At which pressure does the lattice parameter a of Au2Bi (cubic Laves) reach 7.9251 Å, within 0.0020 Å? To answer this I ran calculations with PET-OMAD-S in UPET. Only the settings 0, 0.5, 1 and 1.5 GPa can be run, and no values in between.

A first run at 0 GPa gave a value of 7.9350 Å. It is known that pressure usually shortens the lattice parameters. As the value was too high, the next run used 1 GPa, and the result was 7.9134 Å. The last two runs, joined by a straight line, suggest about 0.46 GPa. At 0.5 GPa, the nearest setting available, the result was 7.9240 Å. At 0.5 GPa the value of 7.9240 Å meets the target of 7.9251 Å, and the search was complete after three runs.